Searching crystals that contain tin for a target mean nearest-neighbour distance

This search goes through 10 crystals that contain tin looking for a mean nearest-neighbour distance of 2.41 Å, within 0.03 Å. We run PBEsol in the unnamed plane-wave code on one candidate at a time. The table gives the known mean atomic mass of each candidate.

| candidate | structure | mean atomic mass (u) |
|---|---|---|
| AgPd2Sn | Heusler | 109.9 |
| Ti2GeSnO6 | P4/mmm | 38.3 |
| Ge3Sn | P6_3mc | 84.1 |
| Sn2Pb | P2 | 148.2 |
| Fe2SiSn | P-6m2 | 64.6 |
| Ag3Au3Sn2 | Pm | 144.0 |
| MgAu2Sn2Pb | R3m | 143.8 |
| SiSnP2 | I-42d | 52.2 |
| HfSnO4 | P2_1/c | 60.2 |
| Si3GeSn2C4 | R3m | 44.2 |

For crystals that contain tin, past results suggest that a larger mean nearest-neighbour distance usually comes with a higher mean atomic mass. We pick candidates with that in mind.

1. Our first calculation, for HfSnO4, gives 2.07 Å.
2. Too low. Going to a higher mean atomic mass, we tried AgPd2Sn (109.9 u) and got 2.77 Å.
3. Going by a linear estimate from the last two results, the target lies at a mean atomic mass of about 84.3 u. The best match left is Ge3Sn at 84.1 u, giving 2.52 Å.
4. Drawing a straight line through the two latest results, the target should sit at a mean atomic mass of roughly 72.7 u. Among those left, Fe2SiSn is nearest at 64.6 u. Its result is 2.40 Å.

That matches the target of 2.41 Å, so this crystal is our answer and the search is done.